This section searches 9 films that contain selenium for one with an ionisation energy of 6.096 eV, to within 0.040 eV. Candidates are calculated one at a time with MS2 in VASP. The crystal structures were not relaxed with the method used for the properties but, in a preceding step, with PBE. For each candidate, the band gap is already known from earlier calculations. These values are listed below.

```
candidate        crystal structure                     film  band gap (eV)
Cd3Se2S(110)                     –   13 Å, S at the surface           1.37
Cd3TeSe2(110)                    –  13 Å, Te at the surface           1.10
GeSnTeSe(11-20)                R3m                    4.2 Å           1.06
CdSe(110)                        –  13 Å, Se at the surface           1.39
Ge3TeSeS(010)                   Cm                   10.0 Å           0.75
Cd2TeSe(11-20)                P3m1                    4.5 Å           2.38
Cd5Se2S3(11-20)                R3m                    4.3 Å           2.27
Mg3Se2S(11-20)                P3m1                    8.3 Å           3.40
BiSeCl(010)                   Pnma                    8.3 Å           2.28
```

Earlier results suggest a useful rule for films that contain selenium: where the band gap is larger, the ionisation energy is mostly higher as well. The search followed this rule in choosing candidates. The first candidate is Ge3TeSeS(010), and its ionisation energy comes out as 5.087 eV. As this is below the target, the next candidate is BiSeCl(010), whose band gap of 2.28 eV is larger. Its calculation yields 6.113 eV. Since this lies within the tolerance, the crystal in question is the one sought, and the search stops after two runs.